## Searching crystals that contain germanium for a desired minimum direct gap

Using LAK in VASP 6.6.1, we went through 12 crystals that contain germanium one candidate at a time, looking for one with a minimum direct gap of 2.176 eV, within 0.100 eV.

Each candidate's mean nearest-neighbour distance is already available from earlier calculations, and we list these values here.

| candidate | mean nearest-neighbour distance (Å) |
|---|---|
| Si4Ge3Sn (Pmm2) | 2.4562 |
| Si3Ge5 (R3m) | 2.4334 |
| ZrGe2SnO6 (R3m) | 2.0065 |
| Mg2Ge (antifluorite) | 2.7659 |
| RuGe (P2_13) | 2.4706 |
| CsGeBr3 (cubic perovskite) | 3.0314 |
| KCdGeO3F (P-6m2) | 1.9732 |
| K2GeSnO4 (C2) | 2.0671 |
| GeSn3O8 (P2) | 1.9707 |
| ZnGe2O3 (C2/m) | 2.0043 |
| GeSiC2 (P-4m2) | 1.9275 |
| Hf2SiGeO8 (C2/m) | 1.8740 |

Earlier work on crystals that contain germanium shows that their mean nearest-neighbour distance and minimum direct gap mostly move in opposite directions: a larger mean nearest-neighbour distance tends to mean a smaller minimum direct gap. This informs our choice.

For Hf2SiGeO8, the first candidate, we obtain 2.423 eV. To bring the result down, we pick a crystal with a larger mean nearest-neighbour distance, namely GeSn3O8 (1.9707 Å), and obtain 2.245 eV. This is within the tolerance of the target value, so this crystal is the one we were looking for, found after two runs.